For ZrMoP2 (Imm2), which strain along [001] under uniaxial stress gives a volume per atom of 16.03 Å³, within 0.01 Å³? I find out by running PBEsol calculations in GPAW 26.7.0. Keep in mind that the calculations cover just 0, +0.5, +1 and +1.5 %. Values in between were not computed.

I begin with 0 %, which yields 15.96 Å³.

With the value too low, I look at what we know: stretching a crystal usually gives it more volume. This points me to +1 %, and that run gives 16.02 Å³. Close enough: the search finishes here, after two runs in total.